The task is to find, among 9 crystals that contain chlorine, a crystal with a density of 5.662 g/cm³, give or take 0.080 g/cm³. We compute the candidates one by one with PBEsol in the unnamed plane-wave code.

We already have the mean atomic mass for each crystal, listed below.

| candidate | structure | mean atomic mass (u) |
|---|---|---|
| Li5BrCl4 | I4/mmm | 26 |
| Ag10P2S8I3Cl | Cm | 76 |
| CaCl2 | Pnma | 37 |
| Na3BrCl2 | P-6m2 | 37 |
| Cs4MoPbCl12 | R-3m | 70 |
| KLiMnCl6 | P312 | 35 |
| Li2FeCl4 | Cmmm | 30 |
| Ba2ClF3 | R3m | 61 |
| Ba5Br8Cl2 | P4/n | 93 |

We use a trend from earlier results for crystals that contain chlorine: where the mean atomic mass is higher, the density is mostly higher.

We start with Na3BrCl2, which gives 2.578 g/cm³.

Too low. Next is Ag10P2S8I3Cl, whose mean atomic mass is higher, at 76 u. The result is 5.655 g/cm³.

This is the crystal we wanted. We stop here.